Using VASP at the PBEsol level, we searched for the strain along [1-100] under uniaxial stress giving Al2InAs2P (P3m1) a mean nearest-neighbour distance of 2.438 Å, within 0.001 Å. Calculations can only be run at the following settings: -2.25, -1.5, -0.75 and 0 %.

A first calculation at 0 % yields 2.445 Å. The current value is too high. As stretching a crystal usually moves its atoms apart, -0.75 % is the sensible next step, and it gives 2.442 Å. Drawing a straight line through the last two results suggests about -1.75 %. The nearest setting we can use is -1.5 %, giving 2.439 Å. This is close enough to 2.438 Å, and the search ends after three runs.